We seek the pressure at which Mo4SeS7 (P3m1) has an effective electron mass of 0.60 mₑ, to within 0.01 mₑ, and we use optB88-vdW in CP2K to find it. A relaxation with PBE+D3(BJ) precedes these calculations and fixes the crystal structures. The calculations cover only the settings 0, 1, 2, 3 and 4 GPa.

We start the search at 4 GPa, which gives 0.56 mₑ. With the first run at the outermost setting and its value too low, all remaining settings lie on a single side. The calculation therefore continues with 3 GPa, which yields 0.58 mₑ. From a linear estimate through the last two points, the target lies at about 2.0 GPa. At 2 GPa, the closest available setting, the calculation gives 0.60 mₑ. The value falls within the tolerance, which concludes the search.

The table that follows records each of these runs, arranged in the order in which they took place.

| pressure (GPa) | electron mass (mₑ) |
|---|---|
| 4 | 0.56 |
| 3 | 0.58 |
| 2 | 0.60 |